## Progress on finding the strain along [001] under uniaxial stress that gives Sb4Te3S3 (C2/m) the wanted uniaxial stress

For Sb4Te3S3 (C2/m) we set out to find the strain along [001] under uniaxial stress at which its uniaxial stress reaches -0.34 GPa, within 0.07 GPa, by calculation with SevenNet-0+D3(BJ) in SevenNet 0.13.0. The calculations could only be carried out at -2.4, -1.2, +1.2 and +2.4 %, so the answer has to be read from these settings.

A first run at +2.4 % yielded 0.75 GPa.

Since more stretching needs more tensile stress, and the value found so far was too high, the search shifted to -1.2 %, where the result was -0.37 GPa. The result matches the target of -0.34 GPa within the tolerance, and with two runs made the search was finished.